This entry records the search for the biaxial strain in the (0001) plane at which the volume per atom of Ga5As2P3 (R3m) reaches 20.944 Å³, within 0.040 Å³. Each run is a PET-MAD-S 1.6 calculation performed in UPET. Calculations are available only at the following settings: -2.25, -1.5, -0.75 and 0 %.

At 0 %, the initial calculation yields 21.215 Å³.

So far the result is too high. It is known that stretching a crystal usually gives it more volume. The search therefore moves to −0.75 %, which yields 20.964 Å³.

This meets the target: at −0.75 % the value is 20.964 Å³, after two runs in total.